The question addressed here is what share of I replaced by Br gives Zn2PI (P3m1) a density of 4.45 g/cm³, within 0.02 g/cm³. It is answered by a sequence of r2SCAN calculations in GPAW 26.7.0. Calculations are available only at the following settings: 0, 33.3, 66.7 and 100 %.

At 100 %, the initial calculation yields 4.19 g/cm³. At the extreme setting used first, the value was too low. This leaves only the settings on one side to be tried. The run at 66.7 % gives 4.31 g/cm³. Linear estimation from the two latest results suggests a setting of about 28 %. The nearest one available, 33.3 %, returns 4.45 g/cm³. The deviation from the target is within the tolerance, and the search stops here.